This example searches 11 crystals with the half-Heusler structure for an elastic constant C44 of 79.4 GPa, within 2.0 GPa. Using Quantum ESPRESSO with PBE, we calculate the candidates one by one.

We begin with what is already known. Earlier calculations provide the formation energy for every candidate, and these values are collected here.

| candidate | formation energy (eV/atom) |
|---|---|
| HfNiSi | −0.78 |
| LiZnP | −0.57 |
| VFeSb | −0.19 |
| CuPtSb | −0.20 |
| ScAuSn | −0.77 |
| VNiSi | −0.32 |
| TiNiSi | −0.75 |
| ScAuGe | −0.71 |
| NbFeSb | −0.33 |
| ZrNiGe | −0.79 |
| TiCoAs | −0.81 |

In earlier results for crystals with the half-Heusler structure, the formation energy and the elastic constant C44 have mostly moved in opposite directions, so that a higher formation energy usually means a lower elastic constant C44. We follow this pattern when choosing the next candidate.

Our first choice is ScAuSn, and its elastic constant C44 turns out to be 54.1 GPa.

Below the target: a lower formation energy is needed, and TiCoAs, at −0.81 eV/atom, gives 93.1 GPa.

Joining the last two results with a straight line points to a formation energy near −0.80 eV/atom. The closest remaining candidate is ZrNiGe, at −0.79 eV/atom, which yields 79.7 GPa.

With this result the search ends: this crystal is the one that was looked for.